# Cd2TeS (P3m1) and share of S replaced by Se: a step-by-step search for a wanted lattice parameter c

This search asks which share of S replaced by Se gives Cd2TeS (P3m1) a lattice parameter c of 7.221 Å, with a tolerance of 0.006 Å. The answer comes from a series of calculations with PBEsol in SIESTA. Only 0, 25, 50, 75 and 100 % are available as settings for the runs, and any answer must be chosen from among them.

Our first calculation, at 75 %, yields 7.203 Å.

The value falls short of the target, but we need a second point to see the trend. At 50 % we obtain 7.176 Å.

Using a straight line through the last two points, we estimate that the target lies at about 92 %. The run at 100 %, the nearest available setting, yields 7.231 Å.

Since 75 % and 100 % are neighbours and the target 7.221 Å lies between their results, there is nothing left to try, and neither result is close enough. The best we can offer is 100 %, with 7.231 Å. A straight line through the two results reaches the target at roughly 91 %.